This search asks which of 11 crystals that contain phosphorus has an effective electron mass of 0.35 mₑ, within 0.02 mₑ. We calculate the effective electron mass with SCAN in VASP, one candidate at a time.

Each candidate already has a band gap from earlier calculations. The table collects these values.

<table>
<tr><th>candidate</th><th>structure</th><th>band gap (eV)</th></tr>
<tr><td>NaPCO</td><td>R3m</td><td>2.76</td></tr>
<tr><td>AlGa2As2P</td><td>P3m1</td><td>1.34</td></tr>
<tr><td>Ga2BP3</td><td>P3m1</td><td>1.12</td></tr>
<tr><td>Mg2PCl</td><td>P3m1</td><td>2.35</td></tr>
<tr><td>AlIn2SbP2</td><td>Imm2</td><td>0.58</td></tr>
<tr><td>K4ZnP2</td><td>R-3m</td><td>1.33</td></tr>
<tr><td>Al4InP5</td><td>R3m</td><td>1.40</td></tr>
<tr><td>AlPSe4</td><td>I-4</td><td>1.73</td></tr>
<tr><td>AlTlAsP</td><td>R3m</td><td>0.39</td></tr>
<tr><td>MgSiP2</td><td>I-42d</td><td>1.62</td></tr>
<tr><td>B5As4P</td><td>R3m</td><td>1.34</td></tr>
</table>

For crystals that contain phosphorus, earlier results link a larger band gap to a larger effective electron mass in most cases, and the choice of the next candidate follows this trend.

For AlGa2As2P, the first candidate, the calculation yields 0.08 mₑ. Too low, so we choose AlPSe4, whose band gap is larger at 1.73 eV. Its result is 0.64 mₑ. A linear estimate from the last two results places the target near a band gap of 1.53 eV. The closest remaining candidate is MgSiP2, at 1.62 eV, which yields 0.35 mₑ. This crystal reaches the target of 0.35 mₑ within the tolerance, and the search stops.